**Searching films with (11-20) faces for a target band gap**

The goal is a band gap of 5.7 eV, within 0.2 eV, among 13 films with (11-20) faces. We calculate candidates one by one with r2SCAN+D3(BJ) in the unnamed code.

The following table gives the mean nearest-neighbour distance of the candidates, taken from earlier calculations.

| candidate | crystal structure | film | mean nearest-neighbour distance (Å) |
|---|---|---|---|
| ScAlO3(11-20) | R3c | 5.1 Å | 1.880 |
| AlN(11-20) | P6_3/mmc | 9.9 Å | 1.881 |
| Ag(11-20) | P6_3/mmc | 8.6 Å | 2.823 |
| Li5NCl2(11-20) | R-3m | 9.0 Å | 2.108 |
| InBiO3(11-20) | R3c | 11.7 Å | 2.121 |
| GaInS3(11-20) | R3c | 9.5 Å | 2.314 |
| LiCuS(11-20) | P6_3/mmc | 9.7 Å | 2.286 |
| Al3GaO6(11-20) | R-3 | 9.8 Å | 1.803 |
| GaHgSbTe(11-20) | R3m | 11.1 Å | 2.657 |
| Ca2SF2(11-20) | P-3m1 | 9.7 Å | 2.377 |
| KClO3(11-20) | R3m | 8.6 Å | 1.751 |
| Al2InAsN2(11-20) | P3m1 | 7.0 Å | 1.979 |
| ZnGeO3(11-20) | R-3 | 7.5 Å | 1.868 |

For films with (11-20) faces, earlier results link a larger mean nearest-neighbour distance to a smaller band gap in most cases, and we pick candidates accordingly.

We begin with InBiO3(11-20) and obtain a band gap of 2.7 eV. The result is too low. Next comes KClO3(11-20), whose mean nearest-neighbour distance is smaller at 1.751 Å, and it yields 5.8 eV. This crystal meets the target of 5.7 eV, so the search ends after two runs.